At which biaxial strain in the (100) plane does the volume per atom of ZnBeCd2Se4 (Pm) come to 25.1 Å³, within 0.1 Å³? Calculations with PBE in VASP are used to answer this. Results can be obtained for -0.75, 0, +0.75 and +1.5 %, and for no setting in between or beyond.

Starting at 0 %, the result is 24.8 Å³.

The value so far is too low. Since stretching a crystal usually gives it more volume, the next setting is +0.75 %, which gives 25.1 Å³.

The result lies close enough to the target of 25.1 Å³, so no further run is needed.